Among 10 crystals that contain gallium, one with a bulk modulus of 63.7 GPa to within 6.0 GPa is sought. Each candidate in turn is calculated with PBEsol in VASP 6.6.1.

The formation energy of every candidate is known from previous calculations and is collected in the following table.

| candidate | formation energy (eV/atom) |
|---|---|
| YGaO3 (cubic perovskite) | -2.5744 |
| AlGaIn2As3P (Cm) | -0.2774 |
| AlGa3As2N2 (P-4m2) | -0.4097 |
| AlGa3Ir4 (Im-3m) | -0.5328 |
| Cr3GaP (Pm-3m) | 0.4579 |
| GaTlSb2 (P4/mmm) | 0.1030 |
| Al4GaP5 (I-4) | -0.5387 |
| Al3GaSb3As (Amm2) | -0.1466 |
| Ga2TeS (P4/mmm) | -0.2562 |
| GaSe (rock salt) | -0.3915 |

Previous results for crystals that contain gallium show formation energy and bulk modulus mostly moving in opposite directions, those with a higher formation energy having a lower bulk modulus. This guides the selection.

The first candidate is YGaO3, whose bulk modulus comes out as 200.7 GPa. This is too high, so a crystal with a higher formation energy comes next: Al4GaP5, with a formation energy of -0.5387 eV/atom. It gives 86.6 GPa. By a linear estimate, a formation energy of about -0.1301 eV/atom should meet the target. Among the remaining crystals, Al3GaSb3As lies nearest with -0.1466 eV/atom. Its result is 55.7 GPa. A straight line through the last two results puts the target at a formation energy of about -0.2481 eV/atom. Among the crystals left, Ga2TeS comes nearest, with -0.2562 eV/atom, and it gives 65.3 GPa. It is thus the crystal that was looked for.